# Minimum direct gap across crystals that contain zinc: finding a suitable candidate

Target: a minimum direct gap of 4.5 eV, within 0.1 eV. Candidates: 8 crystals that contain zinc. Method: PBE in FLEUR MaX-R8.1, one crystal per run. Keep in mind that the geometries come from an earlier relaxation with PBE+D3(BJ).

The mean atomic mass is already known for every candidate and is listed below.

\begin{tabular}{lr}
\hline
candidate & mean atomic mass (u) \\
\hline
ZnSnO2 (P4mm) & 54.02 \\
MgZnI4 (P2/m) & 99.55 \\
MgZnBr4 (P2/m) & 68.22 \\
ZnCdCl4 (P2/m) & 53.27 \\
ZnCl2 (R-3m) & 45.43 \\
ZnSnSe2 (R3m) & 85.51 \\
MgZnCl4 (P2/m) & 38.58 \\
ZnSe (P4/nmm) & 72.18 \\
\hline
\end{tabular}

For crystals that contain zinc, previous results indicate that the minimum direct gap mostly falls as the mean atomic mass rises: a higher mean atomic mass tends to mean a smaller minimum direct gap. The choice of candidate follows this trend.

First up is MgZnI4, with a calculated minimum direct gap of 2.4 eV. The result falls short, so we pick MgZnBr4, with a lower mean atomic mass of 68.22 u. Its result is 3.4 eV. Since the value is too low, the next choice is ZnCdCl4, whose mean atomic mass of 53.27 u is lower. It yields 3.7 eV. To bring the value up toward the target, we try a lower mean atomic mass. MgZnCl4, at 38.58 u, gives 4.5 eV. This crystal falls within the tolerance of the target, so the search ends with it.